The aim of this search is to identify, among 13 crystals of three elements, one whose Young's modulus equals 294.60 GPa to within 10.00 GPa. Each candidate was calculated individually with UPET at the PET-OMat-S level. The following table lists, for each candidate, the volume per atom established in earlier calculations.

| candidate | structure | volume per atom (Å³) |
|---|---|---|
| NbGaCo2 | P4/mmm | 13.1 |
| LaNi3Pb2 | P6/mmm | 20.0 |
| Co3Ni3W2 | Amm2 | 11.7 |
| Mn6GePb | P4/mmm | 13.2 |
| In6FeOs | Pmn2_1 | 22.4 |
| In3Sb2P | P3m1 | 33.1 |
| Ta3NbCo8 | R3m | 12.6 |
| Zn3Ni3Ge2 | Pm | 13.0 |
| CrCuTe2 | P-3m1 | 21.6 |
| SiGe3Sn2 | Cm | 27.2 |
| La3InN | Pm-3m | 27.2 |
| CaZn3Pd2 | Cmmm | 17.9 |
| Lu2Al8Co | P4/mmm | 17.5 |

Among crystals of three elements, a larger volume per atom has in earlier results mostly gone with a lower Young's modulus. The selection of candidates was guided accordingly.

The first calculation, for Zn3Ni3Ge2, yields a Young's modulus of 88.44 GPa.

This is too low, so a crystal with a smaller volume per atom was chosen next: Co3Ni3W2, with a volume per atom of 11.7 Å³. It gives 300.07 GPa.

The calculation for Co3Ni3W2 yields 300.07 GPa, satisfying the target. This concluded the search after two runs.